Required pressure for a target lattice parameter a in Sr2IrS2O2 (I4/mmm)

This memo tracks a search on Sr2IrS2O2 (I4/mmm). The pressure is varied until the lattice parameter a is 4.059 Å within 0.004 Å. All runs use PBE in CP2K 2026.2. The run grid is fixed at 0, 2.5, 5 and 7.5 GPa. Points between these settings cannot be run.

Start at 0 GPa. Result: 4.113 Å.

The last result was too high. The next step follows because pressure usually shortens the lattice parameters. It is 5 GPa, which gives 4.060 Å.

This falls within the tolerance, and the search is done.